**The maximum atomic spin moment of crystals of space group Im-3m and the selection of a candidate**

The search covered 12 crystals of space group Im-3m, and the aim was a maximum atomic spin moment of 1.71 μB, within 0.20 μB. The maximum atomic spin moment was obtained for each candidate in turn with PBE+U in VASP 6.6.1. The volume per atom of each candidate was known from earlier calculations and is listed in the following table.

| candidate | volume per atom (Å³) |
|---|---|
| Gd6Al4Ag12Pt | 21.34 |
| Rb4Mn3ZnF12 | 15.68 |
| K4Mn3ZnF12 | 15.12 |
| Cr3AsF12 | 15.30 |
| Gd4Ni6IrSi6 | 15.67 |
| Ni3PF12 | 13.87 |
| Na16Eu6C | 37.83 |
| Cs4NiCu3F12 | 15.43 |
| Cr3BiF12 | 16.88 |
| Gd6Cd4Ni13 | 17.13 |
| Gd3Ga2Cu6 | 17.80 |
| Cr3SbF12 | 16.27 |

For crystals of space group Im-3m, earlier work had found that the maximum atomic spin moment tended to be larger when the volume per atom was larger. This served as a guide in choosing candidates. For Gd6Cd4Ni13, the first candidate, the maximum atomic spin moment was 6.93 μB. Too high a value led to K4Mn3ZnF12, whose volume per atom of 15.12 Å³ was smaller. The calculation gave 4.67 μB. This was too high, so a crystal with a smaller volume per atom was taken next: Ni3PF12, whose volume per atom was 13.87 Å³. It gave 1.72 μB. This result met the target of 1.71 μB within the tolerance, so the crystal sought had been identified after three runs.